The aim is to identify, among 12 films that contain zinc, a crystal whose electron affinity is 3.1 eV within 0.1 eV. Calculations with LDA in SIESTA are performed on one candidate at a time.

The table below lists the band gap of every candidate, taken from earlier calculations.

| candidate | crystal structure | film | band gap (eV) |
|---|---|---|---|
| ZnSiO3(100) | C2/m | 11.8 Å | 1.74 |
| Mg3Zn2O5(110) | – | 7 Å, Zn at the surface | 1.03 |
| MgZn3O4(11-20) | P3m1 | 6.4 Å | 2.03 |
| ZnSiN2(11-20) | P3m1 | 7.6 Å | 1.22 |
| ZnSnSb2(11-20) | R3m | 4.4 Å | 0.50 |
| Zn2CdSe3(11-20) | P3m1 | 4.0 Å | 2.51 |
| ZnSe(11-20) | wurtzite | 4.0 Å | 3.13 |
| ZnSnN2(11-20) | R3m | 6.8 Å | 0.25 |
| MgZnSe2(10-10) | P6_3mc | 3.6 Å | 2.68 |
| Mg2ZnCdO4(001) | – | 12 Å, Cd at the surface | 0.64 |
| ZnTe(110) | zinc blende | 13.1 Å | 1.83 |
| BaZnAsF(100) | P4/nmm | 8.4 Å | 1.12 |

Earlier results for films that contain zinc show that those with a larger band gap mostly have a smaller electron affinity, and this tendency guides the choice of candidates.

The first calculation concerns MgZn3O4(11-20) and yields an electron affinity of 3.9 eV.

Because this value is above the target, the next calculation concerns ZnSe(11-20), whose band gap is larger, at 3.13 eV. It returns 3.1 eV.

With this value the search is complete, as this crystal meets the requirement.